### Dependence of the electron affinity of CaMg2Sb2 (P-3m1) on thickness of a film with (10-11) faces

For CaMg2Sb2 (P-3m1), the thickness of a film with (10-11) faces is varied until the electron affinity is within 0.01 eV of 4.02 eV. All runs use PBE+D3 in VASP 6.6.1. All structures had been relaxed beforehand using r2SCAN. Runs exist for 7.1, 10.6, 14.2 and 17.7 Å only. Other settings are not covered.

At 7.1 Å, the first calculation yields 3.72 eV. The search started at an end of the setting range. That run gave a value below the target, so the remaining candidates all lie on one side of it. 14.2 Å is next and gives 3.97 eV. Continuing in the same direction, the run at 17.7 Å gives 4.02 eV. This value meets the target within the tolerance, and the search is finished after three runs.